## Target shortest interatomic distance of Mo5Si3 (I4/mcm): search over the pressure

The aim is to find the pressure at which the shortest interatomic distance of Mo5Si3 (I4/mcm) reaches 2.439 Å within 0.001 Å. Each run uses PBEsol in the unnamed plane-wave code. Only the settings -2, -1, 0, 0.3, 0.7, 1.5, 3, 5, 7.5 and 10 GPa are available for calculation.

Run 1 is at 1.5 GPa and gives 2.431 Å.

The search has so far given a value that is too low. We used the fact that pressure usually brings the atoms closer together to choose the next setting. That setting is -1 GPa. The result is 2.440 Å. This result matches the target of 2.439 Å within the tolerance. The search ends here, after two runs.